We wish to identify which of 11 crystals of two elements comes within 0.3 g/cm³ of a density of 4.5 g/cm³. Each candidate is calculated separately in SIESTA with PBE.

The table below gives the mean atomic mass of each candidate, which is known in advance.

| candidate | structure | mean atomic mass (u) |
|---|---|---|
| InPb | I-4m2 | 161 |
| In2Ag | P6/mmm | 113 |
| Ge3Sn4 | C2/m | 99 |
| TaGe | zinc blende | 127 |
| Li5Bi | R32 | 41 |
| GeSn | Iba2 | 96 |
| Y2O3 | P4_2/mcm | 45 |
| TaRu | CsCl type | 141 |
| LiNb | CsCl type | 50 |
| SrAg2 | cubic Laves | 101 |
| Ru3Mo | P-6m2 | 100 |

For crystals of two elements, earlier results suggest a simple rule: where the mean atomic mass is higher, the density is mostly higher as well. We let this rule guide the search.

The first candidate is GeSn, with a calculated density of 5.7 g/cm³. This is too high, so we next choose a crystal with a lower mean atomic mass: LiNb, whose mean atomic mass is 50 u. It gives 5.4 g/cm³. Because this is too high, the next run is for Li5Bi, a crystal with a lower mean atomic mass (41 u). It yields 3.4 g/cm³. Assuming a straight line through the two most recent points, the target should correspond to a mean atomic mass of about 46 u. We therefore calculate Y2O3, whose mean atomic mass of 45 u is closest, and obtain 4.6 g/cm³. We have found a suitable crystal: Y2O3, with 4.6 g/cm³. This took four runs altogether.